Matching a required maximum zone-centre phonon frequency without LO shift within a set of crystals that contain oxygen

Using MACE at the MACE-MPA-0 level, I search 11 crystals that contain oxygen for a maximum zone-centre phonon frequency without LO shift of 1151.97 cm⁻¹, with a tolerance of 20.00 cm⁻¹, calculating one candidate at a time. From earlier calculations, I have the following values of mean nearest-neighbour distance for the candidates.

```
candidate           mean nearest-neighbour distance (Å)
SnSiO4 (P-3m1)                                    1.745
Si3CO8 (P3m1)                                     1.510
KLaGeO4 (P4/nmm)                                  2.126
Nb2O5 (Cmmm)                                      1.962
SrMgOsO4 (I4mm)                                   2.000
AuO2 (Fd-3m)                                      2.129
TaSn2BiO6 (P4/mmm)                                2.232
BiPO5 (Cc)                                        1.614
HfSi2GeO8 (Cmm2)                                  1.829
WMoO6 (Imma)                                      1.852
MgGeO3 (Cm)                                       1.851
```

Since earlier results for crystals that contain oxygen mostly pair a larger mean nearest-neighbour distance with a lower maximum zone-centre phonon frequency without LO shift, I use the mean nearest-neighbour distance to pick which candidate to try.

The first candidate is HfSi2GeO8, for which I obtain 894.23 cm⁻¹. Since the value is too low, the next candidate should have a smaller mean nearest-neighbour distance. I take BiPO5 (1.614 Å), which yields 1143.78 cm⁻¹. This crystal matches the target of 1151.97 cm⁻¹ within the tolerance, so it is the one I was looking for. The search took two runs.